The task was to find which of 13 crystals of space group P3m1 had a transverse speed of sound of 2.151 km/s, within 0.080 km/s. The transverse speed of sound was calculated with PET-OMat-S in UPET for one candidate at a time. We started from the volume per atom of the candidates, which earlier calculations had already provided, as given below.

```json
[
  {"candidate": "Ga3InN4", "volume per atom (Å³)": 12.8},
  {"candidate": "Ta3Nb5P8", "volume per atom (Å³)": 16.1},
  {"candidate": "Si5SnC6", "volume per atom (Å³)": 11.4},
  {"candidate": "Mg5Zn3SeS7", "volume per atom (Å³)": 22.4},
  {"candidate": "Cd2SeS", "volume per atom (Å³)": 28.0},
  {"candidate": "MnWSeS", "volume per atom (Å³)": 15.8},
  {"candidate": "Zn3CdSeS3", "volume per atom (Å³)": 22.5},
  {"candidate": "MnCrGeP", "volume per atom (Å³)": 13.0},
  {"candidate": "Ni5Pt3Si4", "volume per atom (Å³)": 12.8},
  {"candidate": "TiCrN", "volume per atom (Å³)": 10.9},
  {"candidate": "Li18Si3Ge5", "volume per atom (Å³)": 15.3},
  {"candidate": "CoCuSe2", "volume per atom (Å³)": 20.1},
  {"candidate": "Ga5BP6", "volume per atom (Å³)": 19.3}
]
```

For crystals of space group P3m1, earlier results had shown that the volume per atom and the transverse speed of sound mostly moved in opposite directions, with a larger volume per atom giving a lower transverse speed of sound. We relied on this when choosing.

1. The calculation for the first candidate, CoCuSe2, gave 1.314 km/s.
2. With the result too low, we chose MnWSeS, whose volume per atom of 15.8 Å³ was smaller. Its calculation gave 2.216 km/s.

This was the crystal in question, found after two runs.